## Setting the minimum direct gap of Al3In2As4P (Imm2) by varying the biaxial strain in the (001) plane

The question is which biaxial strain in the (001) plane gives Al3In2As4P (Imm2) a minimum direct gap of 0.981 eV, with a tolerance of 0.005 eV. WC calculations in SIESTA settle it. The choice is limited to 0, +1, +2 and +3 %, since calculations are possible at these settings and at no others.

The first run, at 0 %, gives 1.016 eV. The first run used the setting at one end of the range, and its result was too high. Only settings on one side remain, so the next run used +2 %, which gave 0.950 eV. The last two runs, joined by a straight line, point to about +1.1 %. At +1 %, the nearest available setting, the result is 0.984 eV. That result is within the tolerance, and the search stops after three runs.

All runs are collected in the following table in the order they were carried out.

```
strain (%),minimum direct gap (eV)
0,1.016
2,0.950
1,0.984
```